Searching crystals that contain sodium for a chosen minimum direct gap

We search 16 crystals that contain sodium for a minimum direct gap of 2.11 eV, within 0.10 eV, calculating one candidate at a time with HSE06 in VASP 6.6.1.

The table lists the mean nearest-neighbour distance of every candidate, taken from earlier calculations.

| candidate | structure | mean nearest-neighbour distance (Å) |
|---|---|---|
| NaBeBi | P6_3/mmc | 2.7725 |
| Na2HgSnTe2S2 | Fmm2 | 2.6111 |
| NaBeP | P6_3/mmc | 2.4282 |
| NaBeAs | P6_3/mmc | 2.5101 |
| Na2ZnSnSe3S | Cm | 2.5649 |
| NaNbO3 | P4mm | 2.0204 |
| Na2AlGaS4 | I-4 | 2.3887 |
| Na3AsSe4 | I-43m | 2.5857 |
| NaScS2 | R-3m | 2.6624 |
| NaBeSb | P6_3/mmc | 2.7085 |
| NaInS2 | I-42d | 2.5451 |
| Na2InH4IO4 | P4/nmm | 1.4497 |
| NaCdF3 | cubic perovskite | 2.3779 |
| NaAsSe2 | R3m | 2.7775 |
| NaMg4As2P | P4/mmm | 2.7382 |
| NaMg2AlSe4 | I-42m | 2.4915 |

Earlier results on crystals that contain sodium point to a trend: where the mean nearest-neighbour distance is larger, the minimum direct gap is mostly smaller. This trend guides the choice.

First we calculate NaBeP, which gives a minimum direct gap of 2.48 eV. That is too high, so we turn to a crystal with a larger mean nearest-neighbour distance: NaBeAs, with 2.5101 Å. It gives 2.12 eV. With this crystal the search is complete after two runs, since it is the one we are looking for.